The target is a maximum zone-centre phonon frequency without LO shift of 609.9 cm⁻¹ for KNaZn2F6 (Fm-3m), with a tolerance of 6.0 cm⁻¹. The pressure is varied between runs, each calculated with PBE in GPAW. At settings other than 0, 3, 6, 9 and 12 GPa, no runs could be done.

The calculation at 0 GPa serves as a starting point and gives 518.7 cm⁻¹. Since the search began at an end of the range and the result there is too low, only one side of the range is left to examine. The calculation at 6 GPa gives 582.3 cm⁻¹. A linear estimate from the last two results places the target near 8.6 GPa. The run is made at 9 GPa, the closest available setting, and yields 608.4 cm⁻¹. With this value the tolerance is met, and the search is complete.